Selecting from crystals of space group I4/mmm by elastic constant C11

The task is to find which of 12 crystals of space group I4/mmm has an elastic constant C11 of 209.98 GPa, within 10.00 GPa. The elastic constant C11 is calculated for one candidate at a time with PET-OMat-S in UPET. Earlier calculations have already provided the mean nearest-neighbour distance of these candidates. They are listed here.

| candidate | mean nearest-neighbour distance (Å) |
|---|---|
| TaNiSi2 | 2.5941 |
| Al2Ru | 2.6071 |
| Cd4SnSe5 | 2.8569 |
| GdGa8Ru4 | 2.6546 |
| Zr2Ta3N5 | 2.2211 |
| HfMo2Si2 | 2.5064 |
| Fe2Ni | 2.4761 |
| Nb2W2C3 | 2.1478 |
| ScAl8Co4 | 2.5278 |
| HfTi2N3 | 2.1119 |
| MnNi4 | 2.4712 |
| Hf4CN2 | 2.2418 |

To choose the next candidate, the workflow relies on earlier results for crystals of space group I4/mmm: in these, a larger mean nearest-neighbour distance mostly comes with a lower elastic constant C11.

The first candidate is Nb2W2C3, and its elastic constant C11 comes out as 596.34 GPa. Since the value is too high, we pick Cd4SnSe5, whose mean nearest-neighbour distance is larger at 2.8569 Å. The calculation gives 87.73 GPa. A linear estimate based on the last two results points to a mean nearest-neighbour distance of about 2.6865 Å. The nearest candidate still available is GdGa8Ru4, with 2.6546 Å. It gives 213.79 GPa. This is the crystal the search was looking for.